Using VASP 6.6.1 with PBE, we search for the biaxial strain in the (110) plane that brings the volume per atom of Be5Pd (F-43m) to 8.998 Å³ within 0.010 Å³. Calculations are available only at -1, -0.5, 0, +0.5 and +1 %.

We begin at 0 % and obtain 8.954 Å³. The current value is too low, and stretching a crystal usually gives it more volume. The search therefore moves to +0.5 %, with 9.027 Å³. No available setting reaches the target of 8.998 Å³ within tolerance. The results for the neighbours 0 % and +0.5 % lie on either side, with +0.5 % closest at 9.027 Å³. A straight line between them meets the target at about +0.30 %.